Among 10 crystals of space group R3m that contain nitrogen, I wanted one with an elastic constant C44 of 26 GPa, to within 5 GPa. The elastic constant C44 was calculated with PET-MAD-S 1.6 in UPET for one candidate at a time.

The formation energy of each candidate is already known from earlier calculations, and I list it in the table below.

```
candidate  formation energy (eV/atom)
TiNb4C2N3                       -1.11
In5As2P2N                       -0.20
ZrGe2N4                         -0.48
HgSnN2                           0.65
HfNb4C2N3                       -1.13
ZrNb4C2N3                       -1.11
B5As2P2N                        -0.14
Ti4VC2N3                        -1.50
ZrMoCN                          -0.85
Sc3AlInN5                       -1.56
```

For crystals of space group R3m that contain nitrogen, earlier results point to a pattern: a higher formation energy usually comes with a lower elastic constant C44. That is what I went by here.

The first candidate is ZrMoCN, and its elastic constant C44 comes out as 146 GPa.

Above the target, so I went to a higher formation energy. HgSnN2 (0.65 eV/atom) gives 28 GPa.

With 28 GPa, HgSnN2 reaches the target of 26 GPa. I needed two runs.